Which of 13 crystals of two elements has a minimum direct gap of 2.42 eV, within 0.10 eV? The minimum direct gap is calculated for one candidate at a time with HSE03 in VASP 6.6.1. Prior to these calculations, all structures were relaxed using PBE+D3(BJ).

The mean atomic mass of each candidate is already known and is listed below.

| candidate | mean atomic mass (u) |
|---|---|
| Sb2O3 (Pccn) | 58.30 |
| HfS2 (CdI2 type) | 80.87 |
| As2O3 (Pccn) | 39.57 |
| TiCl4 (P2/c) | 37.93 |
| WS2 (P6_3/mmc) | 82.65 |
| SnS2 (CdI2 type) | 60.94 |
| InSe (C2/m) | 96.90 |
| Sb2Te3 (Pnma) | 125.26 |
| HfSe2 (Pa-3) | 112.14 |
| MoSe2 (P6_3/mmc) | 84.63 |
| CdBr2 (R-3m) | 90.74 |
| SnCl4 (P2/c) | 52.10 |
| ZrCl4 (P2/c) | 46.60 |

Previous calculations on crystals of two elements show that a smaller minimum direct gap is mostly found together with a higher mean atomic mass. The next candidate is chosen with this in mind.

Calculation begins with As2O3, which gives 3.77 eV.

Being too high, the last result points to a higher mean atomic mass. SnS2, with 60.94 u, is calculated next and gives 2.47 eV.

This crystal therefore meets the requirement, and the search concludes after two runs.